For ScGaN2 (P3m1), we search for the biaxial strain in the (11-20) plane that brings the density to 4.48 g/cm³, allowing a deviation of 0.01 g/cm³. All runs use PET-OMAD-S in UPET. Only the following settings are available for runs: 0, +1, +2 and +3 %.

Starting at 0 %, we find 4.64 g/cm³. The value so far is too high. Since stretching a crystal usually lowers its density, the next setting should be +1 %. The run at +1 % gives 4.59 g/cm³. Drawing a straight line through the last two results, we expect the target near +3.2 %. We run at +3 %, the closest setting available, and obtain 4.48 g/cm³. Since this is within the tolerance, the search is finished after three runs.